**Finding the biaxial strain in the (001) plane that gives Ge2CO2 (I-4m2) the wanted mean nearest-neighbour distance**

The question is at which biaxial strain in the (001) plane the mean nearest-neighbour distance of Ge2CO2 (I-4m2) reaches 1.852 Å, within 0.001 Å. We answer it with PBE+D3(BJ) calculations in VASP. The set of possible runs is limited to -0.5, 0, +0.5 and +1 %.

We start at 0 % and get 1.846 Å.

The value so far is too low. We know that stretching a crystal usually moves its atoms apart, so the next setting should lie on the side that corrects this. That points to +0.5 %, which gives 1.849 Å.

A straight line through the last two results hits the target at roughly +1.00 %. The nearest setting to that is +1 %, which gives 1.852 Å.

This is close enough to the target of 1.852 Å, and we can stop.